Candidates from crystals of two elements with a prescribed elastic constant C33

Which of 9 crystals of two elements has an elastic constant C33 of 261.7 GPa within 10.0 GPa? To answer this, candidates were calculated one after another using PBEsol as implemented in the unnamed plane-wave code.

For reference, the values of volume per atom obtained in earlier calculations are summarised below for all candidates.

```
candidate        volume per atom (Å³)
Ta2Co (I4/mcm)                   15.1
VMo7 (P4/mmm)                    15.0
FeSi2 (P4/mmm)                   12.2
TaNb (P4/nmm)                    17.6
V3Cu2 (I4/mmm)                   12.3
Pt5Rh (P4/mmm)                   14.8
AlI (NiAs type)                  31.9
HfNb2 (P-3m1)                    18.6
In2Co (P4/mmm)                   18.8
```

Among crystals of two elements, a larger volume per atom has in earlier results mostly gone with a lower elastic constant C33. The selection of candidates was guided accordingly. We began with HfNb2, obtaining an elastic constant C33 of 192.4 GPa. Since the result is too low, a candidate with a smaller volume per atom was selected, namely VMo7 (15.0 Å³), which gives 478.3 GPa. Joining the last two points by a straight line suggests a volume per atom of roughly 17.7 Å³. We therefore calculated TaNb (17.6 Å³), the closest of those left, obtaining 281.0 GPa. Although the rule guiding the search, combined with the results of three runs, indicates that the desired crystal should have a volume per atom of between 17.6 Å³ and 18.6 Å³, none of the candidates still to be tried lies in that range, and the search therefore ends here. The value closest to the target of 261.7 GPa was 281.0 GPa, for TaNb.